Target: a strain normal to the plane of −1.41 % ± 0.20 % for NiCu3 (R-3m). Runs with CHGNet 0.3.0 in the chgnet package vary the biaxial strain in the (0001) plane until the target is met. Runs are possible only at -2, -1, +1 and +2 %.

The first try uses −1 % and yields 0.87 %. With the value too high, the search turns to +2 %, because a crystal that is stretched in a plane usually gets thinner across it. The run gives −1.96 %. By a straight line through the two latest runs, the target falls at about +1.4 %. The closest setting, +1 %, yields −0.96 %. The target, −1.41 %, falls between two neighbouring settings, +1 % and +2 %. Neither result lies within the tolerance, so no setting fits. +1 % comes nearest with −0.96 %. By linear interpolation, the target corresponds to about +1.4 %.